**Screening crystals that contain chromium for a target volume per atom**

Which of these 11 crystals that contain chromium comes to a volume per atom of 9.936 Å³ within 0.300 Å³? Candidates are taken one at a time, with PBEsol calculations in SIESTA.

Below, for each candidate, is its mean atomic mass, which is known beforehand.

| candidate | mean atomic mass (u) |
|---|---|
| Cr2CuO3 (C2/m) | 35.9 |
| CrW2MoO12 (Pmm2) | 44.2 |
| CrAgS2 (R3m) | 56.0 |
| Mn2CrTe3 (C2/m) | 90.8 |
| CrB (Cmcm) | 31.4 |
| Mn2CrS3 (C2/m) | 43.0 |
| Sr2CrN3 (P-1) | 44.9 |
| TaCr (Cmmm) | 116.5 |
| Mn2CrSe3 (C2/m) | 66.5 |
| NbCrC (P3m1) | 52.3 |
| ZnCr6GeC2 (P4/mmm) | 47.4 |

Earlier results for crystals that contain chromium show that those with a higher mean atomic mass mostly have a larger volume per atom, which guides the choice here.

The calculation for TaCr, the first candidate, gives 14.548 Å³. As the result is above the target, the next candidate should have a lower mean atomic mass. Mn2CrTe3, at 90.8 u, comes out at 21.895 Å³. The result for Mn2CrTe3 moved away from the target, against the rule of thumb, so mean atomic mass is not all that counts. The search goes on. Since that is too high, CrB is run next for its lower mean atomic mass (31.4 u). It gives 8.170 Å³. Linear estimate from the last two results: a mean atomic mass of about 39.0 u. The closest remaining candidate is Cr2CuO3, at 35.9 u, which gives 9.970 Å³. That matches the target of 9.936 Å³. Search closed after four runs.